## Finding the biaxial strain in the (0001) plane that gives HfS2 (CdI2 type) a chosen mean nearest-neighbour distance

We seek the biaxial strain in the (0001) plane at which HfS2 (CdI2 type) has a mean nearest-neighbour distance of 2.5378 Å, to within 0.0006 Å, and determine it with PBE+D3(BJ) calculations in GPAW 26.7.0. For this question the available settings are -1.5, -1, -0.5 and 0 %, and the answer must be drawn from among them.

The first run, at 0 %, gives 2.5413 Å.

The value so far is too high. Since stretching a crystal usually moves its atoms apart, the next setting lies on the side that corrects this, and it is -1 %. It gives 2.5338 Å.

By a linear estimate from the two latest runs the target lies at about -0.47 %, so the next run is made at -0.5 %, the nearest setting available. It gives 2.5375 Å.

This lies within the tolerance of the target, so the search ends after three runs.